## Crystals that contain sulfur screened by Debye temperature

We search 15 crystals that contain sulfur for a crystal whose Debye temperature is 260.13 K to within 10.00 K. Each candidate is calculated separately with PET-OMat-S, using UPET.

The mean atomic mass of each candidate is already known and is listed below.

| candidate | structure | mean atomic mass (u) |
|---|---|---|
| MgCd3SeS3 | P3m1 | 67.09 |
| Al2Se2S | Imm2 | 48.79 |
| AgBiS | Pnma | 116.30 |
| LiCrS2 | C2/m | 30.76 |
| La4Se3S | Pm-3m | 103.08 |
| NiS | NiAs type | 45.38 |
| SeS3 | Im-3m | 43.79 |
| SrCaS2 | P4/mmm | 47.95 |
| Rb2Pt3Se2S2 | Cmmm | 108.69 |
| NiCu3Se2S2 | Cmm2 | 58.92 |
| ScMn3S4 | Pm-3m | 42.25 |
| Mg7SeS6 | Imm2 | 31.53 |
| ZnSiCS | R3m | 34.38 |
| MgZn2Se2S | P-3m1 | 57.51 |
| MnCu2SnSe2S2 | P-42_1m | 65.35 |

For crystals that contain sulfur, earlier results suggest that the Debye temperature is mostly lower where the mean atomic mass is higher. We use this as a guide.

1. We start with La4Se3S, which gives 224.32 K.
2. The result is too low. Going to a lower mean atomic mass leads us to MnCu2SnSe2S2 (mean atomic mass 65.35 u), with a result of 249.29 K.
3. From a straight line through the two most recent results, the target corresponds to a mean atomic mass of about 48.97 u. The closest remaining crystal is Al2Se2S (48.79 u), with a result of 257.97 K.

The target is met by Al2Se2S, at 257.97 K.